Calculations with PET-OMAD-S in UPET are used to determine the pressure at which the isotopically pure lattice thermal conductivity at 300 K of BaS (rock salt) equals 7.6 W/(m K), within 0.3 W/(m K). Only a limited set of settings is available for the calculations, namely 0, 1.5, 3 and 6 GPa.

A starting value of 5.7 W/(m K) is obtained at 0 GPa. At the first setting, which lies at one end of those available, the value is too low. It follows that the next candidate is 3 GPa. This run gives 8.3 W/(m K).

If the last two points are joined by a straight line, the target is met at roughly 2.2 GPa. At 1.5 GPa, the nearest setting that can be used, the result is 6.6 W/(m K). No setting meets the tolerance. The neighbouring settings 1.5 GPa and 3 GPa give results on either side of 7.6 W/(m K), and the nearer of them, from 3 GPa, is 8.3 W/(m K). Linear interpolation between the two places the target at about 2.4 GPa.